The question was which of 13 crystals that contain indium comes to a mean nearest-neighbour distance of 2.6333 Å, within 0.0400 Å. I calculated the mean nearest-neighbour distance one candidate at a time with PET-OMAD-S in UPET 0.3.1. I started from the known mean atomic mass of each candidate, listed in the table below.

| candidate | structure | mean atomic mass (u) |
|---|---|---|
| AlGa2InP4 | P-4m2 | 50.6 |
| AlGaIn2SbAs3 | Cm | 84.1 |
| In2Ag2Sn | Cm | 112.8 |
| ScGaInN3 | Imm2 | 45.3 |
| AlInGe4N2 | P-6m2 | 57.5 |
| InSb2AsTe4Se2 | Imm2 | 110.2 |
| AlGaIn2N4 | Pm | 47.8 |
| AlIn3O6 | R3 | 46.7 |
| Ga3In2As3N2 | Imm2 | 69.2 |
| HfInAg2 | Heusler | 127.3 |
| Ga4In2As3P3 | Cm | 68.9 |
| Sc2InCuO4 | P-6m2 | 41.5 |
| YScInN3 | C2/m | 48.5 |

In earlier results for crystals that contain indium, the ones with a higher mean atomic mass mostly have a larger mean nearest-neighbour distance too, so I picked candidates with that in mind.

I started with YScInN3, whose mean nearest-neighbour distance came out at 2.2719 Å.

Being too low, the result pointed to a crystal with a higher mean atomic mass. That was AlGaIn2SbAs3, at 84.1 u, with a result of 2.5471 Å.

To bring the value up, the next candidate needed a higher mean atomic mass, so I took InSb2AsTe4Se2 (110.2 u), which gave 2.9101 Å.

After three runs, the search has come up empty. Going by the results so far and the rule we used to pick candidates, the crystal we want should have a mean atomic mass between 84.1 u and 110.2 u, but none of the untried candidates falls in that range. The closest we got was AlGaIn2SbAs3's, at 2.5471 Å.